Searching crystals that contain molybdenum for a target density

This search looks for a density of 10.0 g/cm³, within 0.2 g/cm³, among 9 crystals that contain molybdenum. Each candidate is calculated in turn with PET-MAD-S 1.6 in UPET.

The following table gives the known mean atomic mass for all candidates.

```
candidate  structure  mean atomic mass (u)
RuMoN2          Pnnm                  56.3
WMoAs2P2          Cm                  81.9
W2MoS8O         Cmmm                  61.3
CrW2MoO12       Pmm2                  44.2
TiMoN2          Pmm2                  43.0
MoP             Pnma                  63.5
MoSi3C4         P3m1                  28.5
TaMoC2           P-6                  75.2
ZrMoSi3Ge       Amm2                  57.3
```

Among crystals that contain molybdenum, those with a higher mean atomic mass mostly have a higher density, according to earlier results. The search uses this trend. The search begins with CrW2MoO12. Its density is 5.3 g/cm³. The value lies below the target, so we move to a higher mean atomic mass. TaMoC2 has 75.2 u and gives 10.9 g/cm³. This exceeds the target. The next candidate has a lower mean atomic mass. We choose MoP, with 63.5 u, which yields 7.3 g/cm³. The search ends without a match. The results so far and the search rule place the wanted crystal at a mean atomic mass between 63.5 u and 75.2 u. No untried candidate has a mean atomic mass in that range. The closest result was that of TaMoC2, at 10.9 g/cm³.